This section describes a search over 9 crystals that contain oxygen. The target is a mean nearest-neighbour distance of 1.82 Å, with a tolerance of 0.02 Å, and each mean nearest-neighbour distance is computed with PBEsol in CP2K 2026.2, one candidate at a time.

We start from the known mean atomic mass of each candidate, listed here.

```
candidate	structure	mean atomic mass (u)
AlIn3O6	Cm	47
BaTiO3	R3m	47
Hf3NbO8	Amm2	63
WGe3Pb3O12	R3	64
SiO2	Ima2	20
LiClO4	P4_2/nmc	18
CdSiO3	R-3c	38
WSbO4	I4_1/a	62
ScNbO2	R-3m	42
```

Among crystals that contain oxygen, a higher mean atomic mass mostly goes with a larger mean nearest-neighbour distance, according to earlier results. This guided which candidate to try next.

Our first candidate, LiClO4, gives a mean nearest-neighbour distance of 1.59 Å. The result is below the target. We therefore pick CdSiO3, whose mean atomic mass is higher at 38 u, and obtain 1.91 Å. Too high, so we move to a lower mean atomic mass. The candidate SiO2 has 20 u and gives 1.63 Å. After three runs, the search ends without a match. The results so far and the rule that guided the search both point to a wanted crystal with a mean atomic mass between 20 u and 38 u, but none of the candidates not yet tried falls in that range. The closest result was that of CdSiO3, at 1.91 Å.